Our question is which of 10 crystals of space group C222 that contain tin has a density of states near the Fermi level equal to 0.504 states/eV per atom, within a tolerance of 0.009 states/eV per atom. We answer it by calculating one candidate at a time, with PBE in GPAW 26.7.0.

For every candidate the mean atomic mass is already known, as listed in the following table.

```
candidate  mean atomic mass (u)
CuPdSn8                   112.0
NiAuSn8                   120.5
PdPtSn8                   125.1
TiCr2Sn6                   96.0
CuAuSn8                   121.0
AgPdSn8                   116.4
AuPtSn8                   134.2
AuSn8Sb                   126.8
ZnNiSn8                   107.4
Cr2MoSn6                  101.4
```

To choose among the candidates, we can draw on earlier results for crystals of space group C222 that contain tin. In these, crystals with a higher mean atomic mass mostly have a lower density of states near the Fermi level. Our starting candidate is NiAuSn8, whose density of states near the Fermi level is found to be 0.420 states/eV per atom. The result lies below the target. We therefore turn to CuPdSn8, which has a lower mean atomic mass of 112.0 u, and obtain 0.422 states/eV per atom. Because this is too low, the next run is for ZnNiSn8, a crystal with a lower mean atomic mass (107.4 u). It yields 0.499 states/eV per atom. This is the crystal we were looking for, and the search ends here after three runs.